# Search for the pressure that gives TaNbP2 (P-6m2) a target minimum optical phonon frequency

The search concerns TaNbP2 (P-6m2): which pressure gives a minimum optical phonon frequency of 187.5 cm⁻¹, within 0.8 cm⁻¹? It is carried out with PBE in CP2K 2026.2. Runs are restricted to the settings 0, 4, 8 and 16 GPa.

First, 0 GPa is tried, giving 182.8 cm⁻¹.

The result from the first run, made at one end of the settings, is too low. The search is thus confined to one side, and 4 GPa follows. The value obtained is 187.3 cm⁻¹.

The target is reached within the tolerance, and the search is stopped.